Calculations with PBE (CP2K) were run on one candidate after the other to find which of 10 films with (010) faces has a density of states near the Fermi level of 0.495 states/eV per atom, with a tolerance of 0.020 states/eV per atom.

The mean nearest-neighbour distance of each candidate, known from earlier calculations, is listed in the following table.

| candidate | crystal structure | film | mean nearest-neighbour distance (Å) |
|---|---|---|---|
| Ta3B4(010) | Immm | 6.5 Å | 2.023 |
| CoMo2S4(010) | C2/m | 8.0 Å | 2.284 |
| Cr2SbAs(010) | – | 7 Å, Sb at the surface | 2.532 |
| BaSr2Ca(010) | – | 13 Å, Ca at the surface | 4.036 |
| TaW(010) | Cmmm | 9.2 Å | 2.737 |
| NiPdSiGe(010) | Pmc2_1 | 5.9 Å | 2.376 |
| Ni2SiGe(010) | P2_1/m | 3.4 Å | 2.258 |
| WMo2(010) | Fmmm | 4.5 Å | 2.578 |
| TiVS2(010) | – | 12 Å, Ti at the surface | 2.338 |
| NiSi(010) | Pmmn | 9.9 Å | 2.322 |

Earlier results for films with (010) faces show that those with a larger mean nearest-neighbour distance mostly have a higher density of states near the Fermi level. This trend guided the choice of candidates.

The search opens with TiVS2(010), whose density of states near the Fermi level comes out at 0.697 states/eV per atom.

The value lies above the target. The search therefore moves to Ta3B4(010), whose mean nearest-neighbour distance of 2.023 Å is smaller, and obtains 0.506 states/eV per atom.

Because this result lies within the tolerance, this crystal is the one sought, identified after two runs.